Using VASP 6.6.1 with PBEsol, we search for the share of Ca replaced by Pb at which the Poisson's ratio of CaF2 (fluorite) equals 0.3603 within 0.0030. The runs are restricted to 0, 25, 50, 75 and 100 %, and no other settings can be used.

We start at 25 %, which gives 0.3161. Since the value is too low and one run cannot indicate the direction, we try 75 % next. This gives 0.3444.

That moved the value the right way, though not far enough. Going further, to 100 %, gives 0.3591. As this falls within the tolerance, we stop the search, having made three runs in total.